A screen of crystals of space group P4/mmm for a chosen shear modulus

We screened 11 crystals of space group P4/mmm for a shear modulus of 68 GPa, within 5 GPa, by calculating one candidate at a time with PET-MAD-S 1.6 in UPET 0.3.1. Prior calculations supplied the mean nearest-neighbour distance for the candidates, which is tabulated as follows.

| candidate | mean nearest-neighbour distance (Å) |
|---|---|
| MoTeO6 | 1.8918 |
| LuIn2Ge | 2.9924 |
| Sr2VInO6 | 2.0930 |
| TiTaNbAl5 | 2.7886 |
| WMoSe6 | 2.4407 |
| Sc2InN3 | 2.2447 |
| Te | 3.1866 |
| YSc2P3 | 2.6826 |
| Cs3K2Cl5 | 3.4275 |
| BaSrLi2H6 | 2.0899 |
| Cs2AgAsBr6 | 2.8866 |

For crystals of space group P4/mmm, earlier results indicated that the shear modulus was mostly lower when the mean nearest-neighbour distance was larger. The choice of candidates followed this trend.

The first candidate was Cs2AgAsBr6, with a calculated shear modulus of 12 GPa. The result fell short of the target, so a candidate with a smaller mean nearest-neighbour distance was calculated next. For Sc2InN3, with 2.2447 Å, the result was 134 GPa. From a straight line through the two latest results, the target was expected near a mean nearest-neighbour distance of 2.5920 Å. We therefore calculated YSc2P3, with 2.6826 Å, and obtained 69 GPa. This crystal was therefore identified as the one sought, and the search ended after three runs.